The biaxial strain in the (001) plane is adjusted until the minimum direct gap of Mg4ZrSnO8 (P2/m) lies within 0.030 eV of 4.125 eV. Each run uses r2SCAN as implemented in VASP. Only the settings 0, +1.5, +3 and +4.5 % are accessible in the calculations.

The initial setting is 0 %. It gives 4.281 eV. The first run was made at an extreme setting. Its result was too high. This left only the settings on one side as candidates. The next choice was +3 %, which gave 3.943 eV. A straight line through the last two runs reaches the target at about +1.4 %. The nearest available setting is +1.5 %, which gives 4.142 eV. With this result, the target of 4.125 eV is met within the tolerance. The search is complete.

The complete set of runs is given below in the order of execution.

| strain (%) | minimum direct gap (eV) |
|---|---|
| 0 | 4.281 |
| 3 | 3.943 |
| 1.5 | 4.142 |